**Screening crystals that contain silicon for a specified minimum direct gap**

Among 10 crystals that contain silicon, we seek a minimum direct gap of 2.1 eV, allowing a deviation of 0.1 eV. Calculations with LDA in SIESTA proceed one candidate at a time. A relaxation with PBEsol precedes these calculations and fixes the crystal structures. The table below gives the known mean atomic mass of each candidate.

| candidate | mean atomic mass (u) |
|---|---|
| SiO2 (C222_1) | 20.03 |
| Si3Ge3N8 (Pm) | 29.59 |
| Si3SnC4 (Amm2) | 31.38 |
| Hf2TiSiO8 (Cmm2) | 46.74 |
| Si3SnC4 (P3m1) | 31.38 |
| Si3GeO8 (Immm) | 23.74 |
| Si2PbN4 (Pm) | 45.63 |
| TiSi2Ge3N8 (Pm) | 31.00 |
| Si9Ge7 (Pm) | 47.57 |
| Ge2SiN4 (Cc) | 32.77 |

The choice of the next candidate follows a trend seen in earlier results for crystals that contain silicon: a higher mean atomic mass mostly comes with a smaller minimum direct gap.

The first candidate is Si9Ge7, and its minimum direct gap comes out as 0.6 eV. We are below the target and move to Si3SnC4 (Amm2), whose mean atomic mass of 31.38 u is lower. This gives 1.3 eV. The value lies below the target. We therefore choose Si3GeO8, with a lower mean atomic mass of 23.74 u, and obtain 3.7 eV. From a linear estimate through the last two points, the target requires a mean atomic mass near 28.83 u. The nearest remaining candidate is Si3Ge3N8, at 29.59 u, which gives 3.5 eV. This result is too high, so we turn to a crystal with a higher mean atomic mass: TiSi2Ge3N8, whose mean atomic mass is 31.00 u. It gives 2.2 eV. The result meets the target of 2.1 eV, so this crystal is the one sought.